**The density of crystals that contain platinum: a search for a wanted value**

The task is to find, among 11 crystals that contain platinum, a crystal with a density of 8.76 g/cm³, within 0.20 g/cm³. We calculate the density for one candidate after another, with PBE in SIESTA.

The table below lists the mean atomic mass of each candidate, which is already known.

```
candidate      structure  mean atomic mass (u)
Fe2Co3Pt3          P-4m2                109.22
PdPtSi2           Pmc2_1                 89.42
LaPt                Cmcm                167.00
AgPt                Pmmm                151.48
AlAgPtRu2           I4mm                106.41
NiPt              P4/mmm                126.89
Al3CuAg3Pt          P4mm                 82.90
PtRhMo2             P3m1                122.47
LaPt3B            P6/mmm                146.99
Pt2Ru               Immm                163.74
CoPtSi      half-Heusler                 94.03
```

For crystals that contain platinum, earlier results suggest a simple trend: the mean atomic mass and the density tend to rise together, so a higher mean atomic mass mostly means a higher density. We let this trend guide the search.

For PtRhMo2, the first crystal we calculate, the density is 13.22 g/cm³. We are above the target, and a crystal with a lower mean atomic mass comes next: PdPtSi2, at 89.42 u. Its result is 9.68 g/cm³. That lies above the target, so we look for a lower mean atomic mass. The choice is Al3CuAg3Pt, whose mean atomic mass is 82.90 u, and the result is 8.69 g/cm³. The value for Al3CuAg3Pt, 8.69 g/cm³, lies within the tolerance, and we stop after three runs.